Determination of the thickness of a film with (11-20) faces that yields a prescribed ionisation energy in BN (wurtzite)

The aim is an ionisation energy of 6.639 eV for BN (wurtzite), with a tolerance of 0.007 eV. The required thickness of a film with (11-20) faces is located by a series of PBE calculations in GPAW. The settings considered here are restricted to 5.1, 7.7, 10.2 and 12.8 Å.

Starting at 12.8 Å, the calculation gives 6.708 eV. The first calculation used the setting at one end of the range and gave a value above the target. The search was accordingly restricted to the remaining side, where 10.2 Å yielded 6.707 eV.

The last step went in the right direction but not far enough, so 7.7 Å is tried next. It gives 6.638 eV. The target is thus reached within the tolerance, and the search was completed after three runs.